The search covers 11 aluminium-doped crystals for a maximum gap near the Fermi level of 1.727 eV, within 0.060 eV. Each candidate is run separately with PBE in CP2K 2026.2.

The distance to the site's neighbours of every candidate is known from earlier calculations and listed below.

| candidate | crystal structure | defect | mean distance to neighbours (Å) |
|---|---|---|---|
| ScZnInO4 | R3m | Al-doped, cell of 28 atoms | 2.0408 |
| Pb3Se2S | Immm | Al-doped, cell of 30 atoms | 2.6236 |
| Ge3N4 | P6_3/m | Al-doped, cell of 28 atoms | 1.8629 |
| SnPbTeS | R3m | Al-doped, cell of 28 atoms | 2.4005 |
| Si7Ge | P-43m | Al-doped, cell of 64 atoms | 2.4274 |
| Si3GeO8 | P2/m | Al-doped, cell of 48 atoms | 1.8912 |
| Si3Ge | Pm | Al-doped, cell of 24 atoms | 2.4431 |
| ZrSiC2 | P6_3mc | Al-doped, cell of 32 atoms | 2.0768 |
| GeAsSe | – | Al-doped, sheet, cell of 24 atoms | 2.4683 |
| SnS2 | Fd-3m | Al-doped, cell of 24 atoms | 2.4683 |
| SiGe | wurtzite | Al-doped, cell of 36 atoms | 2.4684 |

Among aluminium-doped crystals, those whose distance to the site's neighbours is larger have mostly shown a smaller maximum gap near the Fermi level in earlier results. The search uses this as a guide. The search starts with Al-doped Si7Ge, which gives 0.434 eV. The result is too low. Next comes Al-doped ScZnInO4, whose distance to the site's neighbours is smaller (2.0408 Å). It gives 1.751 eV. This crystal is the one the search was looking for.